Among 13 crystals that contain yttrium, one with a volume per atom of 19.94 Å³, within 0.60 Å³, is sought. Calculations use PBEsol in VASP 6.6.1, one candidate per run.

Each candidate's mean atomic mass is known in advance:

| candidate | structure | mean atomic mass (u) |
|---|---|---|
| YAlGa2N4 | P3m1 | 38.9 |
| GdY2N3 | P-3m1 | 62.8 |
| BaYMg4 | P-6m2 | 53.9 |
| K2Y2SO3 | Pm | 42.0 |
| LuYSi2O7 | C2 | 39.3 |
| YIn3As2Br6 | Fmmm | 88.6 |
| Y2Sc2AlInAs6 | P2/m | 71.6 |
| LaYPt4Si4 | Cmmm | 112.0 |
| Y2GaBP4 | Pm | 47.8 |
| YZn2Cu | Heusler | 70.8 |
| Y2GaInN4 | P4/mmm | 52.3 |
| Y2AsPSe8 | I-4m2 | 76.3 |
| Y3AlGaIn3N8 | C222 | 51.2 |

Earlier results for crystals that contain yttrium show that those with a higher mean atomic mass mostly have a larger volume per atom. This guides the choice of the next candidate. Starting with YIn3As2Br6, the calculated volume per atom is 29.64 Å³. To bring the value down, BaYMg4 (mean atomic mass 53.9 u, so lower) is tried: 28.51 Å³. The result is above target. Next is YAlGa2N4, with a lower mean atomic mass of 38.9 u, giving 12.62 Å³. A straight-line estimate gives a mean atomic mass of about 45.8 u. Of the remaining candidates, Y2GaBP4 at 47.8 u is nearest. Result: 19.56 Å³. With this result inside the tolerance, this crystal is the answer. The search ends.